A search of point defects in crystals that contain scandium for a prescribed substitution energy

One of 12 point defects in crystals that contain scandium is to be identified whose substitution energy comes to 2.409 eV, within 0.100 eV. The candidates are calculated in turn with MACE-MPA-0 in MACE 0.3.16.

The change in volume per atom of each candidate is known from earlier calculations and is listed in the following table.

```
candidate   crystal structure                      defect  change in volume (%)
ScBAs2                     Cm  Sn-doped, cell of 36 atoms                 1.232
Sc4C3                   I-43d  Sb-doped, cell of 28 atoms                 7.582
ScTaMo4                 F-43m  Ti-doped, cell of 24 atoms                −0.038
ScGaIn2O6                  R3  Pb-doped, cell of 40 atoms                 3.022
ScAl3N4                    Cm  Hf-doped, cell of 32 atoms                 0.392
Sc3InO                  Pm-3m   P-doped, cell of 35 atoms                 3.908
Sc2GaInO6                  R3  Ge-doped, cell of 40 atoms                −1.887
LuScPt2Bi2                R3m  Ag-doped, cell of 24 atoms                 1.200
YSc2InN4                I-4m2  Ca-doped, cell of 32 atoms                −0.065
La2ScInO6              P2_1/c  Sn-doped, cell of 40 atoms                −0.646
ScTaPb2O6                Amm2  Cu-doped, cell of 40 atoms                −0.855
ScGaN2                   R-3m   C-doped, cell of 28 atoms                 0.864
```

Within point defects in crystals that contain scandium, those with a larger change in volume per atom have in earlier results mostly shown a higher substitution energy. The next candidate is chosen with this in mind.

Sn-doped ScBAs2 is calculated first and gives 2.641 eV. This is too high, so a crystal with a smaller change in volume per atom is taken next: C-doped ScGaN2, with a change in volume per atom of 0.864 %. It gives 2.378 eV. This is the crystal that was looked for, and the search stops here.